The share of Ga replaced by Al is varied until the band gap of GaInS2 (single layer), calculated with HSE06 in VASP, lies within 0.040 eV of 2.871 eV. All structures had first been relaxed, using PBEsol. Calculations are available only at 0, 33.3, 66.7 and 100 %.

The first run, at 33.3 %, gives 3.028 eV.

The result lies above the target, and one run cannot tell which way to move. Trying 0 % gives 3.076 eV.

The value moved away from the target, so the search turns to 66.7 %. It gives 2.947 eV.

The step was in the right direction but too short. Going on to 100 % gives 2.764 eV.

The neighbouring settings 66.7 % and 100 % bracket the target of 2.871 eV, but neither result lies within the tolerance. The closest is 66.7 %, with 2.947 eV. A straight line between the two results reaches the target at about 81 %.